## A crystal with the target bulk modulus among crystals that contain ruthenium

I looked for a crystal among 12 crystals that contain ruthenium with a bulk modulus of 183.1 GPa, within 4.0 GPa, calculating the bulk modulus for one candidate at a time with GFN1-xTB in tblite. The mean nearest-neighbour distance of each candidate is known from earlier calculations and is listed below.

```
candidate,structure,mean nearest-neighbour distance (Å)
IrRu3O8,Cmmm,1.908
Ru3PbO8,Cmmm,1.951
RuO2,rutile,1.884
RuO2,Pa-3,2.000
RhRu11,Amm2,2.675
Ru11W,R32,2.680
NbRu3O8,Cmmm,1.945
Ru3PbO8,C2/m,1.925
TiRu3O8,C2/m,1.875
TaRu11,R32,2.662
NbRu3O8,R-3,1.985
NbRu11,R32,2.679
```

Among crystals that contain ruthenium, a larger mean nearest-neighbour distance has mostly gone with a higher bulk modulus in earlier results, and I chose candidates accordingly. Starting with TiRu3O8, I obtain 157.2 GPa. Because this is too low, I picked RuO2 (Pa-3) next, with a larger mean nearest-neighbour distance (2.000 Å). The calculation yields 183.6 GPa. With this result, the crystal meets the target value 183.1 GPa, and no further candidates were needed.